The target is a transverse speed of sound of 3.19 km/s, with a tolerance of 0.07 km/s. We compute candidates from 13 crystals that contain germanium one after the other, using r2SCAN in the unnamed plane-wave code.

Earlier calculations give the volume per atom for every candidate, as the following table shows.

```
candidate          structure  volume per atom (Å³)
CaCoNiGe2              I-4m2                 16.32
RbGeI3      cubic perovskite                 40.95
Ti2NiPtGe2             P-4m2                 16.19
Co4SiGe3                  R3                 11.63
Si5Ge                   P3m1                 20.54
Ge2SeS                P4/mmm                 20.98
GeSn4C3                P-43m                 18.89
TiTaSi2Ge2              F222                 15.05
Sc2SiGeO7                 Cm                 11.97
ZrNiGe          half-Heusler                 16.74
SiGeO4                  Cmmm                  8.53
Ti2GeSnO8               Immm                 10.56
TaWSi2Ge2             P4/mmm                 14.70
```

Among crystals that contain germanium, a larger volume per atom has mostly gone together with a lower transverse speed of sound in earlier results, and the search makes use of this.

Candidate one is Co4SiGe3, which yields 3.33 km/s. This is too high, so we take a crystal with a larger volume per atom next: Sc2SiGeO7, whose volume per atom is 11.97 Å³. It gives 4.15 km/s. Against the rule of thumb, Sc2SiGeO7 takes us further from the target, so the volume per atom alone does not decide. The search goes on. Since the result is too high, we go to a larger volume per atom: GeSn4C3, at 18.89 Å³, gives 3.14 km/s. The value meets the target of 3.19 km/s within the tolerance, so this crystal is the one we want.